Calculations with tblite 0.8.0 at the GFN1-xTB level were used to find the pressure for which the volume per atom of AlGa6SbAs6 (Cm) lies within 0.070 Å³ of 23.977 Å³. Only a fixed set of settings could be run, namely 0, 1, 2 and 4 GPa.

I began at 0 GPa, which gave 24.349 Å³.

The last result was too high, and because pressure lowers the volume per atom, the following run used 2 GPa. It returned 23.581 Å³.

According to a linear estimate, the target lies at about 1.0 GPa. The run at 1 GPa, as close to this as the settings allow, gave 23.946 Å³.

Since this value lies within the tolerance, no further runs were needed, and the search took three runs in total.

The complete sequence of runs is given below.

```
pressure (GPa)	volume per atom (Å³)
0	24.349
2	23.581
1	23.946
```